Screening gallium-doped crystals for one particular substitution energy

The task is to find, among 11 gallium-doped crystals, one with a substitution energy of 4.487 eV, give or take 0.200 eV. Each candidate is calculated in turn with r2SCAN in VASP. Earlier calculations already give the change in volume per atom of each candidate. The table below lists them.

```
candidate	crystal structure	defect	change in volume (%)
GeSn3O8	Cmmm	Ga-doped, cell of 24 atoms	-1.68
LaRhGe3	I4mm	Ga-doped, cell of 25 atoms	-0.14
Zn3Si2GeN6	P31m	Ga-doped, cell of 36 atoms	0.86
Mg4SiSnO8	F-43m	Ga-doped, cell of 28 atoms	1.65
SiGe3O8	Pmmm	Ga-doped, cell of 48 atoms	0.62
CaCN2	R-3m	Ga-doped, cell of 32 atoms	2.89
Mg	fcc	Ga-doped, cell of 27 atoms	-1.44
SiGeSn2O8	Cmmm	Ga-doped, cell of 48 atoms	0.64
V2AlC	P6_3/mmc	Ga-doped, cell of 32 atoms	-0.06
SiGe5	C2/m	Ga-doped, cell of 24 atoms	0.07
Al7Co	P2/m	Ga-doped, cell of 32 atoms	0.09
```

The choice of candidates draws on a trend seen in gallium-doped crystals. There, a larger change in volume per atom mostly goes with a higher substitution energy.

1. We start with Ga-doped Al7Co. The calculation gives 0.105 eV.
2. The result is too low. The next pick is Ga-doped CaCN2, with a larger change in volume per atom of 2.89 %. It returns 4.511 eV.

It lies within the tolerance, so this is the crystal that was sought. The search took two runs.